The minimum direct gap of crystals of space group P2_1: a search for a given value

The question was which of 11 crystals of space group P2_1 had a minimum direct gap of 5.822 eV, within 0.100 eV. The minimum direct gap was calculated for one candidate at a time with r2SCAN in VASP 6.6.1.

Earlier calculations had provided the mean nearest-neighbour distance for every candidate. These values are given in the following table.

| candidate | mean nearest-neighbour distance (Å) |
|---|---|
| ZrHfO4 | 2.078 |
| ZnI2O6 | 1.847 |
| AlGaInN3 | 1.943 |
| WTeO6 | 1.851 |
| ZnCd3Se4 | 2.553 |
| NaAgGeS3 | 2.337 |
| SiGeN2O | 1.692 |
| KAgGeS3 | 2.407 |
| TiSiN2O | 1.710 |
| Zn2SiGeN4 | 1.840 |
| Na2PHO4 | 1.589 |

For crystals of space group P2_1, a larger mean nearest-neighbour distance had mostly coincided with a smaller minimum direct gap in earlier results, so candidates were selected with this in mind.

The search began with AlGaInN3, which gave 2.135 eV. This was too low, so a crystal with a smaller mean nearest-neighbour distance was tried next: Na2PHO4, with a mean nearest-neighbour distance of 1.589 Å. It gave 5.789 eV. This crystal met the target within the tolerance, which concluded the search after two runs.